The aim is a volume per atom of 12.062 Å³ for In2B2AsN3 (Cm), within 0.040 Å³, by changing the pressure. Each setting was calculated with PET-MAD-S 1.6, using UPET. Since the calculations can only be done at 0, 2.5, 5, 7.5 and 10 GPa, the question really comes down to which of these settings gets closest.

The first run, at 5 GPa, gives 12.275 Å³. The current result is too high, and pressure lowers the volume per atom. Putting those two together, the next setting to try was 7.5 GPa. It gave 12.084 Å³. That is close enough to 12.062 Å³, so no further runs were needed.